We now ask at which biaxial strain in the (0001) plane the density of Mo2TeSe3 (P3m1) reaches 7.32 g/cm³, to within 0.02 g/cm³, and we answer this with calculations using LDA in SIESTA. In answering this, we are restricted to the settings at which a run can be made, namely -1.5, -0.75, 0, +0.75 and +1.5 %.

The first run, at 0 %, gives 7.41 g/cm³. To correct a value that is too high, we use the fact that stretching a crystal usually lowers its density. It points to +0.75 % as the next setting, for which we find 7.33 g/cm³. With 7.33 g/cm³ at +0.75 %, the target of 7.32 g/cm³ is reached, and the search ends after two runs.